# Matching a target mean nearest-neighbour distance within a set of crystals that contain selenium

The question here is which of 14 crystals that contain selenium has a mean nearest-neighbour distance of 2.37 Å to within 0.03 Å. We calculate the mean nearest-neighbour distance candidate by candidate with SevenNet-0, using SevenNet.

The table below gives the mean atomic mass of each candidate, which is known beforehand.

```
candidate      structure  mean atomic mass (u)
Cd2SeS            Pmn2_1                  84.0
Cu2GeSe3              Cc                  72.8
ZrHfSe4               Pc                  97.6
Pb4Te2SeS           Pmmm                 149.4
Zn4TeSe3           P-43m                  78.3
In2CuPSe2          I-4m2                  80.4
NiCu2Se3           P-6m2                  70.4
Zr3HfSe8            Amm2                  90.3
Mg2SeS               R3m                  39.9
Zn6SeSO4           P-3m1                  47.3
MnPb3Te2Se2           Pm                 136.2
YTlSe2              R-3m                 112.8
Cd3Pb3Te3Se2S         Cm                 127.6
MgHfZnSe4           C2/m                  83.4
```

In earlier results for crystals that contain selenium, candidates with a higher mean atomic mass mostly also had a larger mean nearest-neighbour distance, so we let the mean atomic mass steer the search.

1. For Zn4TeSe3, the first candidate, we obtain 2.52 Å.
2. Being above the target, this calls for a candidate with a lower mean atomic mass. Cu2GeSe3, at 72.8 u, gives 2.41 Å.
3. The value lies above the target, so we move to NiCu2Se3, whose lower mean atomic mass of 70.4 u should help. It gives 2.36 Å.

This is close enough to 2.37 Å to satisfy the tolerance, and we take this crystal as the result.